# Search over pressure for the target lattice parameter a of AlN (wurtzite)

Objective: find the pressure at which the lattice parameter a of AlN (wurtzite) reaches 3.121 Å, within 0.001 Å. Method: optB88-vdW calculations in SIESTA 5.4.2. The accessible settings are limited to 0, 1.5, 3, 4.5 and 6 GPa.

Starting at 0 GPa, the calculation gives 3.136 Å. Pressure usually shortens the lattice parameters. With the value too high, this points to 3 GPa as the next setting. Result: 3.121 Å. This meets the target. Final setting: 3 GPa. Final value: 3.121 Å. Runs used: two runs.